Pressure as a control parameter for the Fermi velocity of VMnSbAs (P3m1)

Calculations with r2SCAN in VASP 6.6.1 are used to find the pressure at which the Fermi velocity of VMnSbAs (P3m1) is 2.74 ×10⁵ m/s, within 0.02 ×10⁵ m/s. The calculations were performed on structures relaxed beforehand with PBEsol. The available runs are restricted to 0, 2, 4 and 6 GPa, and no intermediate settings can be computed.

Starting at 0 GPa, the calculation returns 3.17 ×10⁵ m/s.

The search began at an extreme of the available settings. The value obtained there was too high, which leaves only settings on one side. Of these, 4 GPa is taken next and gives 2.88 ×10⁵ m/s.

A straight line through the last two runs reaches the target at about 5.9 GPa. The nearest available setting, 6 GPa, gives 2.75 ×10⁵ m/s.

The result is within the tolerance, so the search is complete after three runs.

The following table collects all runs described above, in chronological order.

| pressure (GPa) | mean Fermi velocity (×10⁵ m/s) |
|---|---|
| 0 | 3.17 |
| 4 | 2.88 |
| 6 | 2.75 |